### Search for a target minimum direct gap among crystals of space group Cm

The aim was to find which of 12 crystals of space group Cm has a minimum direct gap of 1.72 eV, within 0.09 eV. Candidates were calculated one after another using PBEsol in GPAW. The crystal structures had been relaxed beforehand with a different method, PBE. The candidates and their known mean atomic mass are listed below.

```
candidate     mean atomic mass (u)
ScIn5N6                      58.59
Bi2Sb2Te3Se3                128.12
Al2Ga2SbAs3                  67.49
Y3Al3In2N8                   43.09
Al2GaInS6                    43.09
Al2GaInSe6                   71.23
ScZn2Al3O8                   27.48
ScGa2InO6                    39.52
ScGa3O6                      35.01
CaSiGe2S5                    41.52
AlGa2InS6                    47.36
Al2GaInO6                    33.45
```

In earlier results for crystals of space group Cm, crystals whose mean atomic mass is higher mostly have a smaller minimum direct gap. We rely on this trend when selecting candidates.

For the first candidate, ScGa3O6, the minimum direct gap came out as 2.43 eV. With the result above the target, we turned to ScIn5N6, whose mean atomic mass of 58.59 u is higher. It yielded 0.33 eV. Since the value was below the target, we chose a crystal with a lower mean atomic mass. The choice was ScGa2InO6, at 39.52 u, which gave 1.75 eV. It is therefore the crystal that was looked for. The search required three runs.